For ScAlO3 (C2/m), the biaxial strain in the (001) plane is sought at which the mean nearest-neighbour distance comes to 1.8757 Å, with a tolerance of 0.0007 Å. Each run uses rigid-ion Morse as implemented in LAMMPS. The available runs are restricted to the settings -1.5, -0.75, 0, +0.75 and +1.5 %.

The initial run is made at 0 % and gives 1.8790 Å. The last value was too high. Because stretching a crystal usually moves its atoms apart, the search continued at -1.5 %, where the value is 1.8721 Å. A straight line through the last two runs reaches the target at about -0.72 %. The nearest available setting is -0.75 %, which gives 1.8755 Å. This lies within the tolerance, and the search is complete after three runs.